The search concerns 9 crystals of space group Cc. The aim is to find one with a minimum direct gap of 3.817 eV ± 0.100 eV, calculating the candidates one at a time with LAK in VASP 6.6.1. The structures used here are those obtained by relaxation with r2SCAN. For all candidates, the mean atomic mass is known in advance. The values are as follows.

| candidate | mean atomic mass (u) |
|---|---|
| SiGeSnS6 | 46 |
| SnSiO4 | 35 |
| NbVO5 | 32 |
| Si3Ge2SnN8 | 33 |
| Si5GeN8 | 23 |
| AgHgAsS3 | 80 |
| HfSi3Ge2N8 | 37 |
| SiO2 | 20 |
| Si5GeP8 | 33 |

Previous results for crystals of space group Cc relate the two properties. Those with a higher mean atomic mass mostly have a smaller minimum direct gap, and this directs the choice. Starting with Si5GeN8, the result is 5.296 eV. The value lies above the target. Next comes HfSi3Ge2N8, which has a higher mean atomic mass, namely 37 u, and gives 3.853 eV. This is the crystal sought. The search ends after two runs.